The aim is to identify, from 10 crystals of two elements, a crystal whose density equals 12.2 g/cm³ with a tolerance of 0.3 g/cm³. Candidates are calculated one after another with PBE in VASP. For each candidate, the mean atomic mass is available in advance and is shown below.

```
candidate    structure  mean atomic mass (u)
MnNi4           I4/mmm                  57.9
CoGe             P2_13                  65.8
Cu3Ir             R-3m                  95.7
Si7Ge5            P3m1                  46.6
Cu3N            P6_322                  51.2
SrSn2           P4_332                 108.3
MnPt3       Cu3Au type                 160.0
HfN        zinc blende                  96.2
Ni4Pt             R-3m                  86.0
La2O3             Ia-3                  65.2
```

Previous results for crystals of two elements reveal a positive correlation: those with a higher mean atomic mass mostly exhibit a higher density. This informs the order of evaluation.

The initial calculation, for MnNi4, returns a density of 8.5 g/cm³.

The result is below the target, so Ni4Pt, with a higher mean atomic mass of 86.0 u, is calculated next and gives 11.7 g/cm³.

Joining the two most recent results with a straight line indicates a mean atomic mass of roughly 90.4 u. Cu3Ir, at 95.7 u, is the closest remaining choice and returns 12.3 g/cm³.

Agreement with 12.2 g/cm³ is achieved within the tolerance, identifying this crystal as the one sought.